Here I looked for the biaxial strain in the (0001) plane that gives SiC (wurtzite) a minimum direct gap of 3.964 eV, allowing a deviation of 0.020 eV. All runs used PBE+D3(BJ) in SIESTA 5.4.2. Keep in mind that we can only run the calculations at -0.8, 0, +0.8 and +1.6 %, so the answer has to be one of those settings.

The first run, at -0.8 %, gives 4.056 eV. Starting at an extreme setting has a useful consequence here: the value was too high, so every remaining candidate lies on the same side. The next run used 0 % and returned 3.954 eV.

That is within the tolerance, so the search stops here. Exactly 3.964 eV would lie at about -0.078 %, judging by interpolation between the runs.